## Screening crystals of three elements for a target mean nearest-neighbour distance

This search looks for a mean nearest-neighbour distance of 2.300 Å, within 0.030 Å, among 11 crystals of three elements. Each candidate is calculated in turn, using optB88-vdW in SIESTA. Each candidate's mean atomic mass is already known. It is listed below.

```
candidate,mean atomic mass (u)
AuO2F6 (P-1),38
Ga2SbAs (P-4m2),84
ZrHfN2 (P4/mmm),74
ZnSn3O4 (P4mm),61
HfBrN (Pmmn),91
LaAlO3 (R-3c),43
NaSrAs (half-Heusler),62
Cd6Se5S (Cm),92
MnZnO2 (Pmc2_1),38
TiAl2Ru3 (P-3m1),68
Al2InN3 (P-3m1),35
```

In earlier results for crystals of three elements, the mean atomic mass and the mean nearest-neighbour distance mostly rise together. A higher mean atomic mass points to a larger mean nearest-neighbour distance. This guides the search.

First candidate: MnZnO2. Result: 2.011 Å.

The result is below the target. Next is ZnSn3O4, whose mean atomic mass is higher, at 61 u. It gives 2.188 Å.

A straight line through the last two results puts the target at a mean atomic mass of about 76 u. Among those left, ZrHfN2 comes nearest (74 u). It gives 2.289 Å.

This is the one that was looked for. The search stops after three runs.